Among 8 crystals of space group Cmce, a crystal with a volume per atom within 0.4 Å³ of 23.0 Å³ is sought. Each candidate is calculated in turn with PBE+U, using VASP. The known mean atomic mass of the candidates is as follows.

```
candidate	mean atomic mass (u)
Y2MnO4	42
Ba4Cr2O7	59
V2Cd4O7	51
MnBBiO4	48
Gd2Cd3Bi4	165
V2Mn2FeO8	30
Co2PdF6	38
Ba2FeF6	49
```

Since earlier results for crystals of space group Cmce mostly pair a higher mean atomic mass with a larger volume per atom, the candidates are chosen accordingly.

1. Starting with Y2MnO4, the result is 13.8 Å³.
2. This lies below the target. With its higher mean atomic mass of 59 u, Ba4Cr2O7 is calculated next and gives 16.8 Å³.
3. Being below the target, this calls for a higher mean atomic mass. Gd2Cd3Bi4, at 165 u, gives 29.4 Å³.

The search produced no match. Its rule and the results obtained narrow the required mean atomic mass to between 59 u and 165 u, and no candidate still untested lies in that range. Of the crystals computed, Ba4Cr2O7 gave the closest value, 16.8 Å³.